Searching crystals of three elements for a given formation energy

We are looking among 16 crystals of three elements for one with a formation energy of -1.050 eV/atom, give or take 0.100 eV/atom. Each candidate is calculated separately with MS2 in VASP 6.6.1.

For each candidate, the mean nearest-neighbour distance is already known from earlier calculations, as listed here.

| candidate | structure | mean nearest-neighbour distance (Å) |
|---|---|---|
| ScAlN2 | Pmmn | 2.07 |
| InCu6Sn | Fm-3m | 2.67 |
| Cs2PtSi2 | P-3m1 | 2.77 |
| ThPd2H2 | P6/mmm | 1.97 |
| HfSiO4 | I4_1/amd | 1.70 |
| ZrMoN2 | P4/mmm | 2.22 |
| ZnCdSe2 | P-4m2 | 2.51 |
| CdGeSe2 | P4/mmm | 2.81 |
| Si2GeO6 | C2 | 1.63 |
| AlAgS2 | I-42d | 2.33 |
| TiNb3H8 | Pm-3m | 1.93 |
| K5NaSb2 | P3m1 | 3.40 |
| As2SeO2 | I4/mmm | 2.28 |
| KNbO3 | P4mm | 2.12 |
| In2AsP | R3m | 2.58 |
| P2SeO2 | I4/mmm | 2.18 |

Earlier results for crystals of three elements show that those with a larger mean nearest-neighbour distance mostly have a higher formation energy. We use this to choose the next candidate.

We start with InCu6Sn: 0.002 eV/atom.

Too high. We move to a smaller mean nearest-neighbour distance and take ZrMoN2, with 2.22 Å, which gives -0.982 eV/atom.

That is close enough to -1.050 eV/atom. This crystal is the answer, and the search took two runs.